### Finding a target mean nearest-neighbour distance among crystals of space group P6_3mc

Which of 10 crystals of space group P6_3mc has a mean nearest-neighbour distance of 1.7399 Å, within 0.0400 Å? We calculate the mean nearest-neighbour distance with PBE in VASP, one candidate at a time. Already known for each candidate is the mean atomic mass, listed here:

| candidate | mean atomic mass (u) |
|---|---|
| LuAuGe | 148.2 |
| BaIn2SbP | 103.9 |
| ZnHgSe2 | 106.0 |
| VAlO4 | 23.7 |
| Mg2HgS3 | 57.6 |
| K6ZnTe4 | 73.7 |
| Sc2BN3 | 23.8 |
| ZrSiC2 | 35.8 |
| GaInBiI | 130.1 |
| WN | 98.9 |

Earlier results for crystals of space group P6_3mc show a trend: the mean atomic masses and mean nearest-neighbour distances mostly rise together. This trend steers the choice of the next candidate.

The first candidate is Mg2HgS3, with a mean nearest-neighbour distance of 2.4871 Å.

The result exceeds the target. We move to a lower mean atomic mass and pick VAlO4 (23.7 u), which gives 1.7202 Å.

That is within the tolerance, so this crystal is the one sought. The search stops here.